To find which of 9 crystals that contain molybdenum has a formation energy of −0.165 eV/atom, within 0.020 eV/atom, we run PBE calculations in CP2K on one candidate at a time. The mean atomic mass of every candidate is already known:

\begin{tabular}{lrr}
\hline
candidate & structure & mean atomic mass (u) \\
\hline
Ti2NbRu4Mo & Pmmm & 86.11 \\
TaNbMo2As4 & P-1 & 95.68 \\
TaW3Mo3 & Cm & 145.76 \\
Co3Ru3WMo & P-6m2 & 94.97 \\
MoTeSe & Pmn2\_1 & 100.84 \\
VMo2N3 & Pmn2\_1 & 47.48 \\
Ti2WMoSi8 & C222 & 50.02 \\
Al2Mo & I4/mmm & 49.97 \\
TiCo2MoSi2 & Pmc2\_1 & 52.98 \\
\hline
\end{tabular}

Earlier results for crystals that contain molybdenum show that those with a higher mean atomic mass mostly have a higher formation energy. We use this to guide the choice.

The calculation for TaNbMo2As4, the first candidate, gives −0.371 eV/atom.

This lies below the target. A crystal with a higher mean atomic mass comes next, namely TaW3Mo3 (145.76 u), and the result is −0.055 eV/atom.

Since the value is too high, the next candidate has a lower mean atomic mass: MoTeSe with 100.84 u, giving −0.164 eV/atom.

So this is the crystal we wanted, found after three runs.